## Sn4TeSe2S5 (Cm): adjusting biaxial strain in the (001) plane to reach a given density

The aim is to find the biaxial strain in the (001) plane at which Sn4TeSe2S5 (Cm) has a density of 4.827 g/cm³ to within 0.008 g/cm³, using PET-MAD-S 1.6 in UPET. We can carry out calculations at 0, +0.75, +1.5 and +2.25 %, and at no other settings.

A first calculation at 0 % yields 4.938 g/cm³. The current value is too high. As stretching a crystal usually lowers its density, +1.5 % is the sensible next step, and it gives 4.832 g/cm³. That falls within the tolerance, which ends the search after two runs.